Among 12 crystals that contain gallium, one with a formation energy of −0.77 eV/atom within 0.03 eV/atom is sought. Candidates are calculated one after another using PBE in VASP 6.6.1. For each candidate, the mean atomic mass is available in advance:

| candidate | structure | mean atomic mass (u) |
|---|---|---|
| GaIn2As2N | I-4m2 | 77 |
| TbGa4Ni | Cmcm | 83 |
| Al3Ga2InN6 | P3m1 | 35 |
| AlGa5InSb7 | R3m | 96 |
| Zn4GaNi5 | P4/m | 62 |
| GaAlN2 | P3m1 | 31 |
| Ho8Ga3Fe | P6_3mc | 132 |
| AlGa4P5 | Cm | 46 |
| Ga3Fe4Co8Si | R-3m | 58 |
| Tm2Ga9Co3 | Cmcm | 82 |
| GaInBiAs | P3m1 | 117 |
| AlGa2Sb3 | Cm | 89 |

In earlier work on crystals that contain gallium, crystals with a higher mean atomic mass were mostly found to have a higher formation energy. The search uses this tendency to select candidates.

1. Ga3Fe4Co8Si is taken first and gives −0.27 eV/atom.
2. A result above the target calls for a crystal with a lower mean atomic mass. The next candidate, GaAlN2 (31 u), gives −0.93 eV/atom.
3. A straight line through the last two results places the target at a mean atomic mass of about 38 u. Of the remaining candidates, Al3Ga2InN6 comes closest (35 u) and gives −0.78 eV/atom.

The result matches the target of −0.77 eV/atom within the tolerance, so this is the crystal that was looked for.